We seek the biaxial strain in the (0001) plane that brings the phonon-limited resistivity at 300 K of Zn (hcp) to 6.66 μΩ cm, within 0.08 μΩ cm, using PBEsol calculations in the unnamed code. Restriction: the setting is limited to -1, 0, +1 and +2 %.

Starting at 0 %: 7.34 μΩ cm.
Above the target, with no direction known from a single run. Run 2, at +2 %: 6.27 μΩ cm.
The linear estimate is about +1.3 %, and the nearest setting available is +1 %. It gives 6.70 μΩ cm.
This is within the tolerance, and the search ends.

The following table gives every run above, in chronological order.

```
strain (%)  resistivity from phonons at 300 K (μΩ cm)
0                                                7.34
2                                                6.27
1                                                6.70
```